We want to know at which biaxial strain in the (100) plane the volume per atom of Sr2TiSnO6 (I4/m) comes to 12.711 Å³, allowing 0.040 Å³ either way. optB88-vdW calculations in CP2K will tell us. You can only run the calculation at the following settings: -4.5, -3, -1.5 and 0 %.

Our first run is at 0 %. The result is 12.988 Å³. So far the value is too high. Since stretching a crystal usually gives it more volume, the next run uses -1.5 %, which gives 12.738 Å³. The result is within the tolerance, and the search is finished after two runs.